### Finding the strain along [11-20] under uniaxial stress that gives NbB2 (P6/mmm) the wanted uniaxial stress

The goal is to find the strain along [11-20] under uniaxial stress at which the uniaxial stress for NbB2 (P6/mmm) comes to -11.08 GPa, within 1.00 GPa. I ran r2SCAN calculations in the unnamed plane-wave code at several settings. The calculations can only be done at -2, -1, +1 and +2 %. Any answer has to come from that set.

Starting at -1 %, the result is -5.37 GPa.
The value so far is too high. Since more stretching needs more tensile stress, the next setting to try is -2 %, which gave -11.07 GPa.
This one is inside the tolerance, which ends the search.